This section describes a search among 14 films with (100) faces for a net spin moment per atom of 1.5 μB, within a tolerance of 0.1 μB. Each candidate was calculated in turn with r2SCAN as implemented in the unnamed code. The crystal structures used here had been relaxed beforehand with PBE.

Below, the candidates are listed together with their density of states near the Fermi level from earlier calculations.

```
candidate            crystal structure                     film  DOS within 0.2 eV of the Fermi level (states/eV per atom)
V2SeO3(100)                          –   9 Å, Se at the surface                                                        0.3
FeCo5Ru(100)                         –   8 Å, Ru at the surface                                                        0.8
VO2(100)                      P4_2/mnm                    9.2 Å                                                        0.3
Fe2Co5(100)                       C2/m                   11.8 Å                                                        0.7
Co2Si(100)                        Pnma                    9.8 Å                                                        0.6
VW2MoSi8(100)                        –    9 Å, V at the surface                                                        0.4
Mn2AlAs(100)                      P2_1                    9.4 Å                                                        0.5
MnFeCo5(100)                         –   8 Å, Mn at the surface                                                        0.7
Ni3Pt(100)                        C2/m                   12.7 Å                                                        1.0
LiLaVO4(100)                    P4/nmm                    3.8 Å                                                        0.2
Mn4Al2SbAs(100)                      –  10 Å, As at the surface                                                        0.6
TiNbO4(100)                      I-4m2                    5.9 Å                                                        0.2
Co3PdIr3Si3Ge2(100)                  –  14 Å, Pd at the surface                                                        0.3
TiVO4(100)                      Pmn2_1                    8.7 Å                                                        0.2
```

In earlier results for films with (100) faces, the density of states near the Fermi level and the net spin moment per atom mostly rise together, so that a higher density of states near the Fermi level goes with a larger net spin moment per atom. We use this to pick candidates.

1. The first candidate is Fe2Co5(100), whose net spin moment per atom comes out as 2.2 μB.
2. Too high a value calls for a lower density of states near the Fermi level. The next candidate is Mn2AlAs(100), at 0.5 states/eV per atom, and it gives 1.5 μB.

With this result, the crystal is identified after two runs.